At what biaxial strain in the (100) plane does the volume per atom of BaCaTi2O6 (Pmm2) reach 11.864 Å³, within 0.040 Å³? We answer this with r2SCAN calculations in the unnamed code. Runs are limited to -2.4, -1.2, 0, +1.2 and +2.4 %, and no intermediate settings are available.

At 0 %, the starting point, the result is 12.275 Å³. So far the value is too high. It is known that stretching a crystal usually gives it more volume. The search therefore moves to -1.2 %, which gives 12.073 Å³.

The last two results define a straight line that meets the target at about -2.4 %. At -2.4 %, the nearest setting available, the value is 11.876 Å³. This lies within the tolerance, and the search is complete after three runs in total.